Selecting a crystal by minimum direct gap from among crystals that contain aluminium

This workflow searches 8 crystals that contain aluminium for a minimum direct gap of 0.521 eV, accepting results within 0.050 eV. Each candidate is calculated in turn with BLYP+D3 in SIESTA. Structural relaxation was carried out separately, using PBEsol, before the properties were calculated. The candidates, with their known values of mean atomic mass, are as follows.

```
candidate   structure  mean atomic mass (u)
Ga3AlN4          P3m1                  36.5
Al3GaSb4          R3m                  79.7
Al5In3N8           Cm                  37.0
Al3InAs3N          Cm                  54.3
Ga3AlAs4           Pm                  67.0
AlGaInP3         Imm2                  50.7
AlGa3Sb3As        R3m                  84.5
Al5In3Sb8          Cm                  90.8
```

Earlier results for crystals that contain aluminium show that those with a higher mean atomic mass mostly have a smaller minimum direct gap, and this guides the choice of the next candidate.

First, Ga3AlAs4 is calculated, giving 0.653 eV. Since the value is too high, Al3GaSb4 is tried next because of its higher mean atomic mass of 79.7 u. Its result is 0.624 eV. The result lies above the target. We therefore move to a higher mean atomic mass and try AlGa3Sb3As (84.5 u), which gives 0.198 eV. After three runs, the workflow stops without finding a suitable crystal. The rule that guided the search, taken together with the values obtained, places the required mean atomic mass between 79.7 u and 84.5 u. No untried candidate lies within that interval. The nearest value came from Al3GaSb4, with 0.624 eV.